The aim was to find the biaxial strain in the (001) plane at which the effective hole mass of NiF2 (rutile) reached 6.24 mₑ, within 0.02 mₑ. This was determined by calculations with r2SCAN in the unnamed plane-wave code. Only the settings -1.6, -0.8, 0 and +0.8 % were open to calculation.

Starting at -0.8 %, the calculation returned 5.95 mₑ. The value lay below the target. Since a single run gave no direction, a second was made at +0.8 %, giving 6.25 mₑ. With this value inside the tolerance, the search was complete after two runs.